## Lattice parameter a of Sb2S3 (single layer) as a function of share of S replaced by Se

Aim: find the share of S replaced by Se at which Sb2S3 (single layer) has a lattice parameter a of 3.920 Å, within 0.009 Å. Method: PBE, run in VASP 6.6.1. No setting other than 0, 33.3, 50, 83.3 and 100 % can be run.

At 50 %, the first calculation gives 3.942 Å. The value is above the target. With only one run the direction is unclear, so 100 % is tried next, giving 4.035 Å. A straight line through the two latest points meets the target at roughly 38 %. Next is 33.3 %, the nearest available, giving 3.917 Å. That is within the tolerance, so the search ends here.